The task is to find, among 13 crystals that contain lead, a crystal whose band gap is 0.683 eV, within 0.100 eV. Each candidate is calculated in turn with WC as implemented in GPAW. Relaxation of the crystal structures had been carried out earlier, with r2SCAN.

Each candidate's mean atomic mass is available beforehand and is shown below.

| candidate | mean atomic mass (u) |
|---|---|
| Pb4SeS3 (Pmmm) | 125.49 |
| Cs2CdPbBr6 (P4/mmm) | 106.49 |
| SiGePb2 (C2/m) | 128.78 |
| CdPbTeSe (P3m1) | 131.55 |
| Mg2Pb (antifluorite) | 85.27 |
| ZnPbO3 (R-3) | 64.12 |
| Pb2CBr2O3 (P4/mbm) | 79.28 |
| PbSO3 (P2_1/m) | 57.45 |
| CaZr2PbO6 (I-42m) | 52.57 |
| GeSn3Pb4 (P-43m) | 157.19 |
| Ba4Ti5PbO15 (P4/mmm) | 49.43 |
| Ba2Zr4SnPbO12 (Amm2) | 57.87 |
| Pb2SeS (R-3m) | 131.36 |

The choice of the next candidate follows a tendency seen in earlier results for crystals that contain lead, where a higher mean atomic mass mostly goes with a smaller band gap.

1. A first calculation for Pb2SeS yields 0.334 eV.
2. Because this is too low, the search moves to Pb4SeS3, a crystal with a lower mean atomic mass of 125.49 u. Its result is 0.211 eV.
3. The calculation for Pb4SeS3 does not follow the rule of thumb, since the result moves away from the target. Other factors besides the mean atomic mass matter, so we continue. Since the result is too low, the next candidate should have a lower mean atomic mass. We choose Cs2CdPbBr6, with 106.49 u, and obtain 0.630 eV.

No further crystals need to be examined, since this one meets the target within the tolerance.